Finding the strain along [1-100] under uniaxial stress that gives Sr2H3I (P-3m1) a target minimum direct gap

Target: a minimum direct gap of 2.88 eV for Sr2H3I (P-3m1), within 0.01 eV. The setting varied is strain along [1-100] under uniaxial stress, and each run is carried out with PBE in CP2K 2026.2. The workflow supports runs at the following settings only: -2, -1, 0, +1 and +2 %.

At 0 %, the initial run yields 2.86 eV. Too low. A single run cannot indicate the direction of change, so we try +2 % next, which gives 2.80 eV.

The last two runs, joined by a straight line, point to about −0.7 %. Running at the nearest available setting, −1 %, gives 2.88 eV. At −1 % the result, 2.88 eV, lies within tolerance of the target of 2.88 eV, and the search ends after three runs.